The aim is to find the thickness of a film with (110) faces that brings the density of states near the Fermi level of MnNi (P4/mmm) to 0.695 states/eV per atom, within 0.006 states/eV per atom. We answer this with PBE in VASP 6.6.1. The available settings are limited to 6.2, 8.3, 10.4 and 12.5 Å.

Our starting point is 8.3 Å, with a result of 0.585 states/eV per atom. This is too low, and a single run does not show which way to go, so we add a run at 10.4 Å. It gives 0.584 states/eV per atom. The change goes the wrong way, so the next run uses 6.2 Å, on the other side, and gives 0.698 states/eV per atom. The search therefore ends after three runs, since the result falls within the tolerance.